This section searches 13 crystals of two elements for a crystal with a density of 4.4 g/cm³, allowing a deviation of 0.2 g/cm³. Calculations with LDA+U in the unnamed plane-wave code are carried out for one candidate after another.

The mean atomic mass of each candidate is already known and is listed in the table below.

```json
[
  {"candidate": "TiS2", "structure": "P4_2/mnm", "mean atomic mass (u)": 37.3},
  {"candidate": "MgO", "structure": "rock salt", "mean atomic mass (u)": 20.2},
  {"candidate": "TiO2", "structure": "P4_2/mnm", "mean atomic mass (u)": 26.6},
  {"candidate": "LaGa3", "structure": "Cu3Au type", "mean atomic mass (u)": 87.0},
  {"candidate": "CdO", "structure": "rock salt", "mean atomic mass (u)": 64.2},
  {"candidate": "Al4O5", "structure": "Cmcm", "mean atomic mass (u)": 20.9},
  {"candidate": "Li2O", "structure": "Pn-3m", "mean atomic mass (u)": 10.0},
  {"candidate": "NiO", "structure": "R-3m", "mean atomic mass (u)": 37.3},
  {"candidate": "TiSe2", "structure": "P4_2/mnm", "mean atomic mass (u)": 68.6},
  {"candidate": "NdGa3", "structure": "Cu3Au type", "mean atomic mass (u)": 88.4},
  {"candidate": "YGa3", "structure": "Cu3Au type", "mean atomic mass (u)": 74.5},
  {"candidate": "Cu2O", "structure": "Pn-3m", "mean atomic mass (u)": 47.7},
  {"candidate": "Ag2O", "structure": "Pn-3m", "mean atomic mass (u)": 77.2}
]
```

For crystals of two elements, earlier results show a general trend: where the mean atomic mass is higher, the density is mostly higher. This trend guides the choice.

For the first candidate, CdO, the calculated density is 8.6 g/cm³. Because the last result is too high, the search moves to a crystal with a lower mean atomic mass, namely MgO (20.2 u). The result is 3.7 g/cm³. From the last two results, a linear estimate puts the target at a mean atomic mass of about 26.5 u. The best match among the remaining candidates is TiO2, with 26.6 u. It gives 4.3 g/cm³. This is close enough to the target of 4.4 g/cm³, and the search among the crystals ends here.